# Sr2H2BrCl (P4mm): finding the pressure that gives the wanted refractive index

Using PBEsol in Quantum ESPRESSO 7.5, I searched for the pressure at which Sr2H2BrCl (P4mm) has a refractive index of 2.09, to within 0.01. The available runs cover 0, 4, 8, 12 and 16 GPa and nothing in between.

I start at 0 GPa and get 1.97. My first run used a setting at one end of the available range, and the value came out too low. That left only the settings on one side. I ran 8 GPa next, and it gave 2.06. A straight line through the last two runs reaches the target at about 10.7 GPa. The nearest setting available is 12 GPa, which gives 2.09. That is within the tolerance, so I ended the search here after three runs.

I list the runs below in the same order as I carried them out.

| pressure (GPa) | long-wavelength refractive index |
|---|---|
| 0 | 1.97 |
| 8 | 2.06 |
| 12 | 2.09 |